# Finding the biaxial strain in the (100) plane that gives TiRuO4 (Cmmm) the density I want

To find the biaxial strain in the (100) plane at which TiRuO4 (Cmmm) has a density of 5.174 g/cm³ (within 0.030 g/cm³), I ran a series of PET-OMat-S calculations with UPET. The choice is restricted to -3, -1.5, 0, +1.5 and +3 %, since those are the only settings at which runs can be made.

The first run, at 0 %, gives 5.453 g/cm³. At this point the result is too high. We know that stretching a crystal usually lowers its density, so the search moves to +3 %, and that run gives 5.191 g/cm³. That meets the target within the tolerance, so we can stop here.